### Tuning the density of Fe3Co4Pd4Pt (Pmm2) by biaxial strain in the (010) plane

Using PBEsol in VASP 6.6.1, I searched for the biaxial strain in the (010) plane at which Fe3Co4Pd4Pt (Pmm2) has a density of 11.28 g/cm³, within 0.02 g/cm³. Calculations are possible at -2.25, -1.5, -0.75 and 0 % only, and at no other setting.

I started at 0 %, which gives 11.25 g/cm³. So far the value is too low. Since stretching a crystal usually lowers its density, I moved to -1.5 %, which gives 11.40 g/cm³.

Since the target falls between the results at -1.5 % and 0 %, the next run was at -0.75 %, between the two. The result is 11.33 g/cm³. The target of 11.28 g/cm³ lies between the results for -0.75 % and 0 %, two neighbouring settings, but neither result is within the tolerance. The closer of the two is 0 %, with 11.25 g/cm³. A straight line between the two results reaches 11.28 g/cm³ at about -0.28 %.